The task is to find the biaxial strain in the (010) plane at which PdGe (Pnma) has a strain normal to the plane of 1.49 %, to within 0.30 %. Each run uses PBEsol in VASP 6.6.1. Runs can only be done at -2, -1, +1 and +2 %. Nothing in between is available.

The first run, at +1 %, gives -1.67 %.
We know that a crystal that is stretched in a plane usually gets thinner across it. With the value so far too low, the next setting to try is -1 %. It gives 1.48 %.
This lies within the tolerance, and the search ends.